Films with (010) faces selected by ionisation energy

Calculations with rev-vdW-DF2 in CP2K, carried out for one candidate at a time, are used to find which of 13 films with (010) faces has an ionisation energy of 5.78 eV within 0.08 eV. All structures had been relaxed with r2SCAN prior to the calculations reported here. The band gap of every candidate is known from earlier calculations and is given in the following table.

| candidate | crystal structure | film | band gap (eV) |
|---|---|---|---|
| TaTlS3(010) | Pnma | 5.2 Å | 1.28 |
| Y2Si2O7(010) | P2_1/c | 5.4 Å | 3.56 |
| Al4GaSb5(010) | Imm2 | 10.9 Å | 0.62 |
| GaAlN2(010) | Cm | 4.7 Å | 1.57 |
| Al2GaAsP2(010) | Imm2 | 5.9 Å | 0.43 |
| RuPSe(010) | P2_1/c | 5.9 Å | 0.22 |
| MgSiN2(010) | Pna2_1 | 9.7 Å | 2.88 |
| LiInSe2(010) | Pna2_1 | 4.2 Å | 2.18 |
| AlGa3PN3(010) | Cm | 6.7 Å | 1.55 |
| Sc3In2N5(010) | Immm | 9.1 Å | 1.27 |
| ScAl5N6(010) | C2/m | 13.2 Å | 0.99 |
| Sr3As4(010) | Fdd2 | 13.3 Å | 0.66 |
| BaTiAg2S4(010) | I222 | 7.0 Å | 1.24 |

For films with (010) faces, previous results show a higher ionisation energy in most cases where the band gap is larger. This relation directs the search.

1. RuPSe(010) is taken first and gives 5.08 eV.
2. Since the result is too low, BaTiAg2S4(010) is chosen next for its larger band gap (1.24 eV). Its calculation yields 5.80 eV.

This crystal is therefore the one sought, and the search ends.